Looking for a target formation energy among crystals of four elements

Goal: among 12 crystals of four elements, find one whose formation energy is −2.71 eV/atom, allowing 0.10 eV/atom either way. We run SevenNet-0 in SevenNet 0.13.0 for one candidate at a time.

For each candidate, the mean nearest-neighbour distance is already known from earlier calculations:

| candidate | structure | mean nearest-neighbour distance (Å) |
|---|---|---|
| GaIn2AsP2 | P3m1 | 2.5004 |
| Ca2ZrSnO6 | I4/m | 2.1538 |
| Ca2LaRuO6 | C2/m | 2.1038 |
| Nb4BTe2C | P-3m1 | 2.4364 |
| ZrSiGe2O6 | Pmm2 | 1.8631 |
| Zn2AlCuTe4 | Aem2 | 2.6049 |
| Sr2ZrGeO6 | C2/m | 2.0788 |
| LaYP2O8 | I-4m2 | 1.7018 |
| RbNa3Mg4F12 | Im-3m | 2.1612 |
| CoNiPd2Si8 | Pmmm | 2.3606 |
| CuIrWMo | Pmm2 | 2.6531 |
| Sr3LaTa3O12 | R3m | 2.0783 |

To choose among the candidates, we lean on earlier results for crystals of four elements. In those, a larger mean nearest-neighbour distance mostly came with a higher formation energy.

We start with Ca2LaRuO6, which gives −2.39 eV/atom. Too high, so the next candidate should have a smaller mean nearest-neighbour distance. We take Sr3LaTa3O12 (2.0783 Å) and get −3.11 eV/atom. That is too low. The next candidate, Sr2ZrGeO6, has a larger mean nearest-neighbour distance (2.0788 Å) and gives −2.78 eV/atom. The result falls inside the tolerance, so this crystal is the one we were after.